We want the biaxial strain in the (0001) plane at which ZnBeTeSe (P3m1) has a volume per atom of 23.4 Å³, give or take 0.1 Å³. The runs below use MACE-MPA-0 in MACE. The choice is limited to -3, -1.5, 0, +1.5 and +3 %, so any answer has to be one of those.

I started at −1.5 %, which gives 22.8 Å³. At this point the result is too low. The physics helps here: stretching a crystal usually gives it more volume. So +1.5 % is the sensible next step, and it returns 23.8 Å³.

Fitting a straight line to the last two runs suggests +0.3 %. The closest setting on offer is 0 %, and the result is 23.3 Å³. That meets the target within the tolerance, and the search ends here.